Objective: find the biaxial strain in the (0001) plane at which the density of SiGe2Sn (P3m1) reaches 4.65 g/cm³ within 0.01 g/cm³. Each run is a GFN1-xTB calculation in tblite 0.8.0. Runs are available only at the following settings: -1.6, -0.8, 0, +0.8 and +1.6 %.

The initial calculation at 0 % yields 4.76 g/cm³. Because stretching a crystal usually lowers its density, and the value obtained so far is too high, the search moves to +0.8 %. This run gives 4.70 g/cm³.

A straight line through the two most recent results crosses the target at approximately +1.47 %. Calculated at +1.6 %: 4.65 g/cm³. The search is terminated: the tolerance is satisfied after three runs.